Goal: a minimum direct gap of 1.07 eV for WMo2S6 (single layer), within 0.04 eV, by adjusting the biaxial strain in its plane. Calculations: TPSS, VASP 6.6.1. I used structures that had already been relaxed with PBE. The only settings available for runs are 0, +1.2, +2.4 and +3.6 %.

I started at +3.6 %, which gives 0.85 eV. The next run uses +2.4 % and gives 1.08 eV. I chose it because the first run, made at the extreme setting, gave a result that was too low, so only settings on one side were left. This lies within the tolerance, which ends the search after two runs.